# Screening of crystals that contain titanium by maximum zone-centre phonon frequency without LO shift

This entry records a search among 9 crystals that contain titanium for one with a maximum zone-centre phonon frequency without LO shift of 139.1 cm⁻¹, to within 20.0 cm⁻¹. Candidates are calculated one after another using PET-OMAD-S in UPET. As a guide, the mean atomic mass of each candidate is tabulated below.

| candidate | structure | mean atomic mass (u) |
|---|---|---|
| TiO2 | P3_221 | 26.6 |
| TiCoSb | half-Heusler | 76.2 |
| Ti2NbCN2 | P3m1 | 38.1 |
| TiSi2 | Fddd | 34.7 |
| Zr2TiNbSi4 | Pmmm | 54.4 |
| Ti2Nb3CN4 | Immm | 44.2 |
| ZrTi2VN2 | Amm2 | 44.3 |
| TiPd2Ir | Heusler | 113.2 |
| Ba2ZrTiSe6 | P-3m1 | 88.8 |

Among crystals that contain titanium, a higher mean atomic mass has in earlier results mostly gone with a lower maximum zone-centre phonon frequency without LO shift, and the selection is made accordingly.

1. The search began with ZrTi2VN2. Its maximum zone-centre phonon frequency without LO shift came out as 634.2 cm⁻¹.
2. As the value is too high, the search moved to a higher mean atomic mass, choosing Ba2ZrTiSe6 (88.8 u). The calculation gave 318.0 cm⁻¹.
3. Too high. Following the rule of thumb, TiPd2Ir was chosen next for its higher mean atomic mass of 113.2 u, and it gave 146.1 cm⁻¹.

The result matches the target of 139.1 cm⁻¹, so this is the crystal that was looked for. The search took three runs.